To locate the biaxial strain in the (11-20) plane at which AuSn (NiAs type) attains a mean nearest-neighbour distance of 2.782 Å within 0.003 Å, we performed PBEsol calculations in the unnamed plane-wave code at several settings. Only the settings -1.6, -0.8, 0, +0.8 and +1.6 % are admissible in the runs, which means that the search proceeds over these values alone.

Starting at -0.8 %, we obtain 2.799 Å.

As the current result is too high and stretching a crystal usually moves its atoms apart, the search continues on the side this indicates, with -1.6 %. That run gives 2.784 Å. The result therefore agrees with the target of 2.782 Å within the tolerance, and no further runs are needed.